Calculations with PBE+D3(BJ) in GPAW determine the biaxial strain in the (100) plane at which ZrSnSe4 (P2/m) has an in-plane stress of -3.241 GPa, to within 0.300 GPa. The available settings are limited to -3, -1.5, +1.5 and +3 %.

The first run, at +1.5 %, gives 1.483 GPa. The result so far is too high, and more stretching needs more tensile stress. This points to -3 %, which gives -3.259 GPa. This meets the target of -3.241 GPa within tolerance, so no further runs are needed. By interpolation, the value -3.241 GPa is reached at about -2.98 %.